I looked among 11 crystals that contain ruthenium for a density of states near the Fermi level of 1.046 states/eV per atom, within 0.030 states/eV per atom. The density of states near the Fermi level was calculated for one candidate after another, with PBE in SIESTA. For each candidate, the mean nearest-neighbour distance is already known from earlier calculations. I collect these values in the following table.

```
candidate,structure,mean nearest-neighbour distance (Å)
VRuO4,Cmmm,1.919
Ca2RuO4,I4/mmm,2.047
Ru3Mo,P-6m2,2.685
MgRuAs2,R3m,2.441
PtRu3,Cu3Au type,2.718
NiRuSi4,P4/mmm,2.386
TaAlCoRu,P4mm,2.619
FeRu,CsCl type,2.570
AlRu2W,Heusler,2.659
PdPt2RuGe4,Pm,2.517
Al3NiRu2,P-3m1,2.546
```

I relied on a trend seen in earlier results for crystals that contain ruthenium: where the mean nearest-neighbour distance is larger, the density of states near the Fermi level is mostly higher as well.

The first candidate is PdPt2RuGe4, and its density of states near the Fermi level comes out as 0.286 states/eV per atom. Too low, so I looked for a larger mean nearest-neighbour distance and took Ru3Mo (2.685 Å). The result is 1.002 states/eV per atom. A straight line through the last two results puts the target at a mean nearest-neighbour distance of about 2.695 Å. Of the remaining candidates, PtRu3 comes closest (2.718 Å), and it gives 1.063 states/eV per atom. I stopped at PtRu3, which gives 1.063 states/eV per atom and so meets the target.